Matching a target lattice parameter b in SiSn3O8 (P2/m) by varying the pressure

The target is a lattice parameter b of 3.06 Å for SiSn3O8 (P2/m), to within 0.01 Å. Runs with r2SCAN in VASP at different values of the pressure are used to locate it. We were able to run the calculations at 0, 5, 10 and 20 GPa, and at no other settings.

The first run, at 5 GPa, gives 3.08 Å. With the value too high, the choice of the next setting follows from the fact that pressure usually shortens the lattice parameters. Accordingly, 20 GPa is tried next, and it yields 3.03 Å.

Drawing a straight line through the two most recent points gives roughly 11.0 GPa for the target. The closest setting we can use is 10 GPa, and it yields 3.06 Å. The search is therefore complete after three runs.